This search looks for the pressure that brings the volume per atom of C (diamond) to 5.656 Å³, to within 0.007 Å³, using PBE in Quantum ESPRESSO. Because runs can only be performed at 0, 3, 6, 9 and 12 GPa, the question comes down to choosing among these settings.

The first run, at 0 GPa, gives 5.692 Å³. It is known that pressure lowers the volume per atom. Since the value found so far is too high, the search shifts accordingly to 6 GPa, where the result is 5.615 Å³.

A straight line through the last two runs reaches the target at about 2.8 GPa. The nearest available setting is 3 GPa, which gives 5.653 Å³. This result is close enough to the target of 5.656 Å³, and the search stops.